For Fe3Co2 (Fmmm), the biaxial strain in the (001) plane is varied until the density comes to 8.19 g/cm³ within 0.01 g/cm³, with each run calculated by EAM in LAMMPS 22 Jul 2025. Runs are possible only at the following settings: 0, +0.75, +1.5 and +2.25 %.

The search begins at 0 %, which gives 8.28 g/cm³. So far the result is too high. It is known that stretching a crystal usually lowers its density. Following this, the search moves to +1.5 % and obtains 8.12 g/cm³.

Using a straight line through the two latest results gives about +0.84 %, and the run at +0.75 %, the nearest setting, gives 8.20 g/cm³. With this result inside the tolerance, no further runs are needed.

The table below lists every run described above, in the order in which it was made.

```
strain (%)  density (g/cm³)
0                      8.28
1.5                    8.12
0.75                   8.20
```